Which of these 12 crystals of space group P6_3/mmc that contain hydrogen reaches a density of 8.177 g/cm³, within 0.300 g/cm³? Candidates are calculated singly with PBE in the unnamed code. Each candidate's mean atomic mass is available from the start:

| candidate | mean atomic mass (u) |
|---|---|
| Bi3H | 156.99 |
| NaH3 | 6.50 |
| RhH2 | 34.98 |
| LiH3 | 2.49 |
| InH | 57.91 |
| Ti2H | 32.25 |
| K3H | 29.58 |
| PbH2 | 69.74 |
| PtH2 | 65.70 |
| BeH | 5.01 |
| TaHO2 | 53.49 |
| CaInH3 | 31.58 |

Guide: in earlier results for crystals of space group P6_3/mmc that contain hydrogen, the density is mostly higher where the mean atomic mass is higher.

1. Candidate 1 is CaInH3, which gives 3.724 g/cm³.
2. This is too low, so a crystal with a higher mean atomic mass comes next: PbH2, with a mean atomic mass of 69.74 u. It gives 8.123 g/cm³.

Its value matches 8.177 g/cm³ within the tolerance, so this is the crystal looked for.